Crystals of space group Imm2: selection by band gap

Which of 8 crystals of space group Imm2 has a band gap of 2.3 eV within 0.1 eV? Candidates calculated in turn with PBE+SOC using VASP. Crystal structures were relaxed with PBEsol before these calculations.

Listed below: candidates and mean atomic mass (known beforehand).

| candidate | mean atomic mass (u) |
|---|---|
| ZrHfW2Mo2 | 138 |
| MgBe4Se4S | 41 |
| Ge9Pb | 86 |
| Be4HgSe4S | 58 |
| SiGe9 | 68 |
| Be4CdSe4S | 50 |
| Be4PbSe4S | 59 |
| Ge9Sn | 77 |

Among crystals of space group Imm2, those with a higher mean atomic mass have mostly had a smaller band gap in earlier results, so the search uses mean atomic mass as a guide.

First candidate: Ge9Pb. Band gap: 0.0 eV.

Below target, so lower mean atomic mass next: MgBe4Se4S, mean atomic mass 41 u, gives 2.4 eV.

This crystal fits. No further candidates checked.